This example asks at which strain along [0001] under uniaxial stress the Fermi velocity of HfCuN2 (P3m1) equals 2.46 ×10⁵ m/s, to within 0.01 ×10⁵ m/s. We answer it by calculations in SIESTA 5.4.2 with PBE. Calculations are available only at the following settings: -4.5, -3, -1.5 and 0 %.

A first run at -4.5 % yields 2.55 ×10⁵ m/s.
Since the first run already sat at one end of the range of settings and its value was too high, the remaining candidates all lie on one side of it. Of these, -3 % comes next, and it gives 2.51 ×10⁵ m/s.
Taking the last two runs and joining them with a straight line, we expect the target at roughly -1.1 %. The closest available setting, -1.5 %, gives 2.48 ×10⁵ m/s.
A linear estimate from the last two runs puts the target at about -0.5 %. The nearest setting we can use is 0 %, and it gives 2.46 ×10⁵ m/s.
The search therefore ends after four runs, since the result is within the tolerance.